For Si9Ge5 (R3m), the task is to locate the biaxial strain in the (10-10) plane that gives a density of 3.42 g/cm³, with a tolerance of 0.01 g/cm³. The runs are done with Tersoff in LAMMPS 22 Jul 2025. We cannot choose the setting freely, because runs are possible only at -3, -1.5, 0, +1.5 and +3 %.

The first run, at 0 %, gives 3.49 g/cm³. Our current result is too high. We know from physics that stretching a crystal usually lowers its density. This points to +1.5 % as the next setting, and the calculation gives 3.42 g/cm³. This result is close enough to the target of 3.42 g/cm³, and the search stops after two runs.